# Selection by change in volume per atom from point defects in crystals that contain silver

The task in this entry is to find, among 9 point defects in crystals that contain silver, one whose change in volume per atom is 0.9 % within 0.1 %. Each candidate is calculated separately with LDA in the unnamed code.

From earlier calculations, the candidates have the distances to the site's neighbours shown here.

```
candidate   crystal structure                                              defect  mean distance to neighbours (Å)
AlAgTe2                 I-42d                                              25% Sn                           2.8818
Ni4AgAuSn4                 Pm                                            12.5% As                           2.3719
CsAg4Se3               P4/mmm                          Br-doped, cell of 32 atoms                           2.9461
Cd2AgAu               Heusler                                              25% Zn                           2.8142
LiAg7                   Fm-3m                          Au-doped, cell of 32 atoms                           2.8207
Cu2AgSn                P2_1/m                                            6.25% Fe                           2.6983
Al5Ag                    P2/m                           B-doped, cell of 36 atoms                           2.7849
Cu3Ag3Sn2                Pmm2  16.7% Cd, −0.75% biaxial strain in the (100) plane                           2.8662
Ti2Ag                  I4/mmm                          In-doped, cell of 27 atoms                           2.8862
```

I choose candidates with the help of earlier results for point defects in crystals that contain silver: in these, the distance to the site's neighbours and the change in volume per atom mostly rise together, so a larger distance to the site's neighbours points to a larger change in volume per atom.

Cu2AgSn with 6.25% Fe comes first and gives −0.2 %.

That is too low, so I turn to a crystal with a larger distance to the site's neighbours: Cd2AgAu with 25% Zn, whose distance to the site's neighbours is 2.8142 Å. It gives −0.4 %.

The result for Cd2AgAu with 25% Zn moved away from the target, against the rule of thumb, so distance to the site's neighbours is not all that counts. I continue the search. To bring the value up I take Br-doped CsAg4Se3, whose distance to the site's neighbours of 2.9461 Å is larger. It yields 1.5 %.

From the last two results, a straight line points to a distance to the site's neighbours of about 2.9044 Å. I take In-doped Ti2Ag, whose distance to the site's neighbours of 2.8862 Å is the closest remaining, and get 0.9 %.

This crystal fits 0.9 %, and it ends the search after four runs.